Search over strain along [001] under uniaxial stress for a prescribed transverse strain of NiPdGe2 (Pmn2_1)

The aim is to find the strain along [001] under uniaxial stress at which the transverse strain of NiPdGe2 (Pmn2_1) reaches -0.33 %, within 0.03 %. This is determined by calculations with r2SCAN in the unnamed code. The set of admissible settings is restricted to -1, -0.5, +0.5 and +1 %.

A first calculation is carried out at +0.5 %. It gives -0.16 %. With the value too high, the relation that a crystal that is stretched in one direction usually shrinks across it determines the side on which to continue. The run at +1 % returns -0.33 %. This is sufficiently close to -0.33 %, and the search concludes at this point.